Question: what biaxial strain in the (010) plane gives Si3SnO8 (C2/m) a band gap of 3.145 eV, within 0.020 eV? Runs at several settings with PBE in VASP answer it. The calculations are limited to -3, -2, -1 and 0 %, and no other settings are possible.

Run 1 is at −3 %. It gives 3.390 eV. Next run: −2 %, which gives 3.270 eV. It was chosen because the first run used a setting at one end of the range and gave too high a value, so all remaining candidates lie on one side. Drawing a straight line through the last two points puts the target near −1.0 %. We run at −1 %, the closest setting, and get 3.156 eV. The result falls within the tolerance. No further runs are needed.